**Locating a crystal with a specified Young's modulus among crystals that contain titanium**

To find a crystal among 9 crystals that contain titanium with a Young's modulus of 184 GPa, within 6 GPa, the candidates were calculated one by one with PBE, using CP2K.

The table below lists the volume per atom of the candidates, as obtained in earlier calculations.

```
candidate	volume per atom (Å³)
TiMoSeS (P3m1)	15.804
NaLaTi2O6 (P4/mmm)	11.929
TiO2 (rutile)	10.659
Ti2PtMo (Heusler)	15.537
Ba2TiPbO6 (P4mm)	15.309
Ba2HfTiS6 (Fm-3m)	23.978
TiNiSi (half-Heusler)	14.474
TiPdSi2 (Pmn2_1)	14.682
TiSi2C3 (I-4m2)	11.400
```

In selecting candidates, I relied on the trend found earlier for crystals that contain titanium: those with a larger volume per atom mostly showed a lower Young's modulus.

The calculation for TiO2, the first candidate, gave 272 GPa.

Since the result was too high, the next candidate was chosen with a larger volume per atom. This was TiMoSeS (15.804 Å³), which gave 223 GPa.

This was too high, so a crystal with a larger volume per atom was tried next: Ba2HfTiS6, with a volume per atom of 23.978 Å³. It gave 62 GPa.

The search ended without a match. Based on the results and the rule that guided the search, the wanted crystal should have had a volume per atom between 15.804 Å³ and 23.978 Å³, but none of the untried candidates fell in that range. The closest result was that of TiMoSeS, at 223 GPa.